Here the task is to pick, out of 12 crystals that contain niobium, one whose density is 14.90 g/cm³, within 0.10 g/cm³. Each candidate is run separately with LAK in VASP 6.6.1.

The table lists the known mean atomic mass for each candidate.

```json
[
  {"candidate": "NbAl3", "structure": "Cmmm", "mean atomic mass (u)": 43},
  {"candidate": "Nb2CN", "structure": "P4/mmm", "mean atomic mass (u)": 53},
  {"candidate": "TiNbCr2N2", "structure": "P4mm", "mean atomic mass (u)": 45},
  {"candidate": "NbAlCo2", "structure": "Heusler", "mean atomic mass (u)": 59},
  {"candidate": "Ti2Ta2NbC5", "structure": "Imm2", "mean atomic mass (u)": 61},
  {"candidate": "Nb3Al", "structure": "Pm-3n", "mean atomic mass (u)": 76},
  {"candidate": "Ti2NbNi2Si3", "structure": "Pm", "mean atomic mass (u)": 49},
  {"candidate": "Nb2Mo2Si7Ge", "structure": "P4mm", "mean atomic mass (u)": 54},
  {"candidate": "KLaNb2O6", "structure": "I-42m", "mean atomic mass (u)": 46},
  {"candidate": "BaNbO3", "structure": "cubic perovskite", "mean atomic mass (u)": 56},
  {"candidate": "K2TaNbO6", "structure": "Amm2", "mean atomic mass (u)": 45},
  {"candidate": "NbAu2", "structure": "P6/mmm", "mean atomic mass (u)": 162}
]
```

Among crystals that contain niobium, a higher mean atomic mass mostly goes with a higher density, at least in earlier results. That is a useful guide here.

The first candidate is K2TaNbO6, and its density comes out as 5.64 g/cm³.

To bring the value up, NbAu2 is next, as its mean atomic mass is higher (162 u). The result is 14.90 g/cm³.

So NbAu2 does it, giving 14.90 g/cm³, after two runs.